This search looks for the pressure that gives BaCaSeO (P4/mmm) a mean nearest-neighbour distance of 2.780 Å, within 0.003 Å. All runs use PBE in SIESTA. Calculations can be done for 0, 1.5, 3 and 4.5 GPa and for no other settings.

First setting 0 GPa. The value comes out as 2.837 Å.

The value so far is too high. It is known that pressure usually brings the atoms closer together. So the next setting is 3 GPa. It gives 2.798 Å.

By a straight line through the last two results, the target lies near 4.4 GPa. 4.5 GPa is the closest setting available. It yields 2.781 Å.

The value is within the tolerance. The target was 2.780 Å. Runs made: three runs.